### Finding a crystal with a chosen refractive index among crystals that contain strontium

Calculations with PBEsol in VASP 6.6.1 are used to find which of 14 crystals that contain strontium reaches a refractive index of 2.13, within 0.05. We go through the candidates one by one. We start from values found in earlier calculations. The following table gives the band gap for each candidate.

<table>
<tr><th>candidate</th><th>band gap (eV)</th></tr>
<tr><td>Sr4Te3Se (Pm-3m)</td><td>1.641</td></tr>
<tr><td>Sr2TeS (P4/mmm)</td><td>1.746</td></tr>
<tr><td>SrLi2SnS4 (I-42m)</td><td>2.416</td></tr>
<tr><td>Sr2AlSbO6 (Fm-3m)</td><td>2.179</td></tr>
<tr><td>SrCdF4 (R-3m)</td><td>4.059</td></tr>
<tr><td>BaSrCl4 (P4/mmm)</td><td>5.029</td></tr>
<tr><td>SrCa3F8 (Pm-3m)</td><td>6.987</td></tr>
<tr><td>Sr3PbTe4 (Pm-3m)</td><td>1.305</td></tr>
<tr><td>Sr2HfSiO6 (Fm-3m)</td><td>4.290</td></tr>
<tr><td>Sr2SnO4 (Cmce)</td><td>2.975</td></tr>
<tr><td>SrCl2 (I4_1/amd)</td><td>5.495</td></tr>
<tr><td>Sr3HfTi2O9 (P-3m1)</td><td>2.208</td></tr>
<tr><td>SrMg2AsP (P3m1)</td><td>1.262</td></tr>
<tr><td>SrSb2O6 (P-31m)</td><td>2.908</td></tr>
</table>

A trend from earlier results guides the choice. Among crystals that contain strontium, those whose band gap is larger mostly have a refractive index that is lower.

We begin with SrSb2O6. Its refractive index comes out as 1.87. We are below the target, so the next crystal should have a smaller band gap. Sr2TeS fits, with 1.746 eV, and gives 2.37. A straight line through the last two results puts the target at a band gap of about 2.304 eV. Of the crystals left, Sr3HfTi2O9 comes nearest, with 2.208 eV. It gives 2.36. That is too high, so next we pick a crystal with a larger band gap: SrLi2SnS4, at 2.416 eV. It gives 2.31. No crystal turned up this time. Taken together, the results and the search rule point to a band gap between 2.416 eV and 2.908 eV. Yet every candidate still untried lies outside that interval. So the search closes here, and the best result remains that of SrLi2SnS4, with 2.31.